The runs below search 13 crystals that contain germanium for one whose shear modulus is 18.32 GPa, allowing 3.00 GPa either way. Each run covers one candidate and uses PET-MAD-S 1.6 in UPET.

The following table collects the volume per atom of the candidates, as found in earlier calculations.

| candidate | volume per atom (Å³) |
|---|---|
| Hf4PdPt3Ge4 (P-43m) | 19.06 |
| SrMoGeO6 (P312) | 13.32 |
| TiRuGe (P4/nmm) | 16.15 |
| GePb4C3 (Amm2) | 22.08 |
| Cs2GeSnBr6 (P4/mmm) | 36.86 |
| BeGeAs2 (P3m1) | 20.05 |
| Hg2GeSnSb3P (P1) | 30.68 |
| CsNaGeF6 (F-43m) | 16.95 |
| TiNbSi3Ge (C2) | 14.62 |
| GeSn5C4 (R3m) | 18.05 |
| GeSn2Pb (Pmm2) | 33.88 |
| TaNb3Ge2Se2 (C2) | 17.58 |
| Zr2Ta2Si3Ge (Pm) | 17.29 |

Within crystals that contain germanium, previous results show an opposite trend between the two properties: as the volume per atom increases, the shear modulus mostly decreases. The next candidate is chosen with this in mind.

First, Hf4PdPt3Ge4 is calculated. Its shear modulus is 55.71 GPa. That is above the target. The next candidate therefore has a larger volume per atom: Hg2GeSnSb3P, at 30.68 Å³, which gives 19.39 GPa. This is the crystal that was looked for, found after two runs.